Searching crystals that contain aluminium for a chosen estimated Vickers hardness

The task is to pick from 8 crystals that contain aluminium the one whose estimated Vickers hardness is 14.5 GPa, to within 0.4 GPa. Each candidate in turn is calculated with MACE-MPA-0+D3(BJ), using MACE 0.3.16.

The bulk modulus of every candidate is known from earlier calculations. The table lists them.

<table>
<tr><th>candidate</th><th>structure</th><th>bulk modulus (GPa)</th></tr>
<tr><td>Al3SbAs2</td><td>Imm2</td><td>77.29</td></tr>
<tr><td>AlGaIn3As5</td><td>R3m</td><td>61.42</td></tr>
<tr><td>AlGa4As5</td><td>I-4m2</td><td>76.76</td></tr>
<tr><td>Al2AsP</td><td>R3m</td><td>96.14</td></tr>
<tr><td>AlGa3In2Sb3As3</td><td>Cm</td><td>55.75</td></tr>
<tr><td>Al3Ga3SbAs5</td><td>Cm</td><td>74.68</td></tr>
<tr><td>Al2B3PN4</td><td>Imm2</td><td>213.76</td></tr>
<tr><td>AlGa3In2Sb6</td><td>Cm</td><td>51.93</td></tr>
</table>

In crystals that contain aluminium, a higher bulk modulus tends to come with a higher estimated Vickers hardness. Earlier results show this, and it steers the next pick.

Al3SbAs2 is tried first. Its estimated Vickers hardness is 4.7 GPa. The result falls short of the target, so a higher bulk modulus is needed. Al2B3PN4 has 213.76 GPa and gives 17.6 GPa. Since the value is too high, the next candidate has a lower bulk modulus. That is Al2AsP, with 96.14 GPa. Its result is 5.8 GPa. This search found nothing. The target was 14.5 GPa. Read with the search rule, the results so far put the bulk modulus of the wanted crystal between 96.14 GPa and 213.76 GPa. No remaining candidate has a bulk modulus in that range. The nearest result was 17.6 GPa, for Al2B3PN4.